# SnBiSbTe4 (single layer): film height against biaxial strain in its plane

For SnBiSbTe4 (single layer), the film height depends on the biaxial strain in its plane. Using PBEsol in VASP, we search for the biaxial strain in its plane that gives 11.257 Å, within 0.030 Å. Consider only -1.5, 0, +1.5 and +3 %, since runs at any other setting are not possible here.

A first calculation at 0 % gives 11.100 Å. The value is below the target, and a single point gives no direction. We therefore try +1.5 %, which gives 10.924 Å. A linear estimate based on the last two runs gives about -1.3 %. At -1.5 %, the nearest available setting, the result is 11.268 Å. The result is within the tolerance of the target value, so no further run is needed. The search took three runs.